Here the search runs over 13 crystals that contain lead, seeking a volume per atom of 22.721 Å³ within 0.800 Å³. We compute one candidate at a time, with SCAN in VASP 6.6.1.

The mean atomic mass is already known for every candidate and is listed below.

```
candidate   structure  mean atomic mass (u)
MgPbSe2        P4/mmm                 97.36
CaHfPb2O6        P4mm                 72.90
SnPb2SeS2      I4/mmm                112.70
PbS         rock salt                119.63
ZnBePb2As4      I-42m                 98.56
Li2InPb        P4/mmm                 83.97
Ca3PbSe4         Pmmm                 80.41
BaZr2PbO6        Amm2                 62.30
Y3PbC           Pm-3m                 97.19
PbTe        rock salt                167.40
Ge5Pb            P2_1                 95.06
Pb5Se4S           R3m                138.39
TaPb2BiO6        C2/m                 90.03
```

We choose with a rule drawn from earlier results for crystals that contain lead: a higher mean atomic mass mostly means a larger volume per atom.

We calculate ZnBePb2As4 first and obtain 24.695 Å³. Too high. The next candidate, TaPb2BiO6, has a lower mean atomic mass (90.03 u) and gives 14.855 Å³. From a straight line through the last two results, the target should lie at a mean atomic mass of about 96.85 u. Among the remaining crystals, Y3PbC is closest with 97.19 u. Its result is 23.531 Å³. To bring the value down, we pick Ge5Pb, whose mean atomic mass of 95.06 u is lower. This yields 23.234 Å³. That matches 22.721 Å³ within the tolerance, so this crystal is the one sought, found after four runs.